# Selection of a crystal by longitudinal speed of sound from crystals of space group Cm that contain selenium

A longitudinal speed of sound of 3.917 km/s, to within 0.060 km/s, is the aim of a search among 15 crystals of space group Cm that contain selenium. Candidates are calculated one at a time with PET-OMAD-S in UPET.

The candidates are listed below together with their mean nearest-neighbour distance, taken from earlier calculations.

\begin{tabular}{lr}
\hline
candidate & mean nearest-neighbour distance (Å) \\
\hline
GeSn2Te3Se & 2.8179 \\
Zn5SeS4 & 2.3295 \\
Mg4TeSe2S & 2.5376 \\
Mg2TeSe & 2.6318 \\
MgZn3Se4 & 2.4539 \\
Mg4Te3Se & 2.6831 \\
Zn2Cd3HgSe6 & 2.5231 \\
Na2MgSnSe3S & 2.5472 \\
CdPbSe2 & 2.8716 \\
MgPb4Se2S3 & 2.7912 \\
Na2HgSnSe3S & 2.6094 \\
Hg4TeSe2S & 2.6185 \\
ZnCdSe2 & 2.4919 \\
Cd4TeSe2S & 2.6014 \\
Zn4TeSe2S & 2.4001 \\
\hline
\end{tabular}

The choice is guided by earlier results for crystals of space group Cm that contain selenium, in which those with a larger mean nearest-neighbour distance mostly have a lower longitudinal speed of sound.

The search starts with MgZn3Se4, giving 4.245 km/s.

The value lies above the target. The next candidate, Mg4TeSe2S, has a larger mean nearest-neighbour distance (2.5376 Å) and yields 4.418 km/s.

With Mg4TeSe2S, the search moves away from the target despite the rule of thumb, indicating that the mean nearest-neighbour distance is not all that counts. Further candidates are considered. As the value is too high, Mg4Te3Se is calculated next, its mean nearest-neighbour distance being larger at 2.6831 Å. The result is 3.748 km/s.

Linear estimation from the last two results gives a mean nearest-neighbour distance of about 2.6464 Å. The nearest remaining candidate, Mg2TeSe (2.6318 Å), is calculated and gives 3.905 km/s.

The target is met by this crystal, so no further candidates are examined.